Finding a target Young's modulus among crystals of space group R3m that contain platinum

Which of 10 crystals of space group R3m that contain platinum has a Young's modulus of 178.76 GPa, within 2.00 GPa? I calculated the Young's modulus with MACE-MPA-0 in MACE, one candidate at a time. For each candidate, the formation energy is already known from earlier calculations. I collect these values in the following table.

<table>
<tr><th>candidate</th><th>formation energy (eV/atom)</th></tr>
<tr><td>CoNiPt2Si2</td><td>-0.49</td></tr>
<tr><td>CoNi4Pd8Pt3</td><td>0.03</td></tr>
<tr><td>CaPt3PbO8</td><td>-1.19</td></tr>
<tr><td>Zr2NiPtSn2</td><td>-0.84</td></tr>
<tr><td>Fe2Co3Pt3</td><td>0.02</td></tr>
<tr><td>Ti2NiPtSn2</td><td>-0.67</td></tr>
<tr><td>Co3Ni4Pd8Pt</td><td>0.06</td></tr>
<tr><td>Ni2Pd2Pt3</td><td>0.02</td></tr>
<tr><td>Co2Cu4Pt</td><td>0.07</td></tr>
<tr><td>Hf2NiPtSn2</td><td>-0.80</td></tr>
</table>

I relied on a trend seen in earlier results for crystals of space group R3m that contain platinum: where the formation energy is higher, the Young's modulus is mostly higher as well.

1. My first calculation was for Hf2NiPtSn2. The result is 162.12 GPa.
2. The result lies below the target, so the next candidate was CoNiPt2Si2, with a higher formation energy of -0.49 eV/atom. Its result is 145.94 GPa.
3. The rule of thumb failed for CoNiPt2Si2, whose result moved away from the target. The formation energy is not the only factor, so I went on with the search. Since the result is too low, the next candidate has a higher formation energy. I chose Fe2Co3Pt3 (0.02 eV/atom), which gives 179.24 GPa.

This crystal meets the target of 178.76 GPa, and I ended the search here.